Using SIESTA 5.4.2 with PBE, we calculate the density of states near the Fermi level of 14 films that contain aluminium, one at a time, until one reaches 1.337 states/eV per atom within 0.040 states/eV per atom.

Earlier calculations provide the following mean nearest-neighbour distances for the candidates.

```
candidate,crystal structure,film,mean nearest-neighbour distance (Å)
AlCo2Ni(100),I4/mmm,7.1 Å,2.44
AlAg(0001),–,"10 Å, Al at the surface",2.86
AlRu(110),CsCl type,10.5 Å,2.59
BaAl4(100),–,"9 Å, Al at the surface",2.87
TaAl(010),Cmmm,10.5 Å,2.79
AlFe(110),CsCl type,4.0 Å,2.57
AlCu2Ru2(001),–,"7 Å, Cu at the surface",2.59
AlCo2Ru2(001),–,"7 Å, Co at the surface",2.53
AlCo(110),CsCl type,6.0 Å,2.45
TiAl2(010),–,"12 Å, Al at the surface",2.73
CaAlSi(11-20),P-6m2,12.6 Å,2.71
AlCoNi(11-20),P3m1,3.9 Å,2.40
AlCu(110),P4/mmm,10.3 Å,2.60
AlGa2Pt2(0001),–,"10 Å, Al at the surface",2.60
```

Among films that contain aluminium, a larger mean nearest-neighbour distance has mostly gone with a lower density of states near the Fermi level in earlier results. We use this to pick candidates.

We start with CaAlSi(11-20), which gives 0.409 states/eV per atom. The result is below the target. Next is AlCoNi(11-20), with a smaller mean nearest-neighbour distance of 2.40 Å, giving 1.327 states/eV per atom. That matches the target of 1.337 states/eV per atom, so this is the crystal sought.